### Selecting from crystals that contain chlorine by density

Target: a density of 2.547 g/cm³ within 0.200 g/cm³, among 12 crystals that contain chlorine. Each candidate is calculated in turn with PBE in VASP. Already known mean atomic mass per candidate:

| candidate | mean atomic mass (u) |
|---|---|
| SrCl2 (rutile) | 53 |
| Cs2Ge2I3Cl3 (P-4m2) | 90 |
| K2WBr5Cl (I4mm) | 77 |
| Ag2Au3BrCl4 (R3m) | 103 |
| Cs3BrCl2 (Immm) | 92 |
| Na3VSb2Cl2 (Fmm2) | 54 |
| Li5AuCl6 (R3) | 37 |
| YBi2ClO4 (P4/mmm) | 76 |
| CsNaCl2 (R-3m) | 57 |
| NiH4Cl2O2 (C2/m) | 18 |
| Ag6IClO2 (P4/mmm) | 84 |
| Cs2InAuCl6 (Pmn2_1) | 79 |

In earlier results for crystals that contain chlorine, mean atomic masses and densities mostly rise together: a higher mean atomic mass usually means a higher density. This guides the choice.

For Cs3BrCl2, the first candidate, density is 3.281 g/cm³. Above the target, so a lower mean atomic mass is tried next. Ag6IClO2, at 84 u, gives 7.228 g/cm³. Against the rule of thumb, the result for Ag6IClO2 moved away from the target. Mean atomic mass alone does not decide it. Search continues. Being above the target, the result points to a crystal with a lower mean atomic mass. For NiH4Cl2O2, with 18 u, the calculation gives 2.429 g/cm³. Close enough to 2.547 g/cm³, so this is the crystal sought.